We look for the biaxial strain in the (001) plane that brings the density of states near the Fermi level of LaCd2Ru2B (P4/mmm) to 0.50 states/eV per atom, allowing a deviation of 0.01 states/eV per atom. Each run uses PBE in FLEUR. These calculations use structures that had already been relaxed with PBEsol. Runs are possible at 0, +1.5, +3 and +4.5 % and at no other setting.

The first run, at +1.5 %, gives 0.61 states/eV per atom.

The value lies above the target, but from one run we cannot tell which way to move. A run at +4.5 % gives 0.50 states/eV per atom. This meets the target of 0.50 states/eV per atom within the tolerance, and the search ends.